Goal: find the biaxial strain in the (0001) plane at which the minimum direct gap of Sc2AlGaO6 (R3) equals 5.65 eV to within 0.04 eV. Method: HSE06 calculations in VASP 6.6.1. The structures used here are not relaxed with the same method. They were relaxed earlier with PBE. The available settings are 0, +1.2, +2.4 and +3.6 %. Values between them cannot be run.

Run 1 is at 0 % and gives 6.22 eV.

The result of the first run, made at the edge of the range of settings, was above the target. This leaves settings on one side only. Of these, +1.2 % is run next, with the result 5.93 eV.

A linear estimate from the last two runs puts the target near +2.4 %. We use the closest available setting, +2.4 %. It gives 5.63 eV.

This is within the tolerance, so the search ends.